# Locating a wanted mean nearest-neighbour distance among crystals of space group R3m that contain oxygen

For 13 crystals of space group R3m that contain oxygen I look for a mean nearest-neighbour distance of 2.6333 Å, allowing 0.0100 Å. The mean nearest-neighbour distance is calculated in MACE with MACE-MPA-0, one candidate after another. The table below gives the known mean atomic mass of all candidates.

```
candidate     mean atomic mass (u)
ZrHfGeSnO6                    55.7
MgSeO                         39.8
AlGaIn2Cd2O8                  48.5
LiAlO2                        16.5
KNbO3                         36.0
NaLaSeO                       64.2
RuBiO3                        71.6
KNaPd4O6                      48.6
LiNbO3                        29.6
NaNbO3                        32.8
Mg3Cu4O7                      31.4
BiFeO3                        62.6
InAgO2                        63.7
```

I choose candidates with the help of earlier results for crystals of space group R3m that contain oxygen: in these, the mean atomic mass and the mean nearest-neighbour distance mostly rise together, so a higher mean atomic mass points to a larger mean nearest-neighbour distance.

Beginning with LiAlO2, I get 1.7898 Å.

The result stays under the target, so the next candidate should have a higher mean atomic mass. For NaLaSeO, with 64.2 u, I get 2.6381 Å.

With this result the crystal matches the target, and I stop.